Finding a crystal with a set effective electron mass among crystals with the cubic perovskite structure that contain oxygen

Using AM05 in VASP 6.6.1, we calculate the effective electron mass of 8 crystals with the cubic perovskite structure that contain oxygen one by one until a value of 0.203 mₑ, within 0.010 mₑ, turns up.

Earlier calculations give the following values of band gap for the candidates:

```
candidate  band gap (eV)
SrZrO3               3.3
SrTiO3               1.8
PbZrO3               2.4
AlBiO3               1.5
SrSnO3               1.3
SrHfO3               3.7
SnPbO3               1.4
HfPbO3               2.4
```

We choose candidates with one rule in mind: in earlier results for crystals with the cubic perovskite structure that contain oxygen, those with a larger band gap mostly had a larger effective electron mass.

1. The calculation for SrHfO3, our first candidate, gives an effective electron mass of 0.465 mₑ.
2. That result is too high, so a crystal with a smaller band gap comes next: SrTiO3, whose band gap is 1.8 eV. It gives 0.540 mₑ.
3. SrTiO3 does not follow the rule of thumb: its result lies further from the target. Other things besides the band gap matter, and the search continues. Since the result lies above the target, a crystal with a smaller band gap is taken next: SrSnO3, at 1.3 eV, which gives 0.199 mₑ.

The result is close enough to 0.203 mₑ, so we have found the crystal we were after.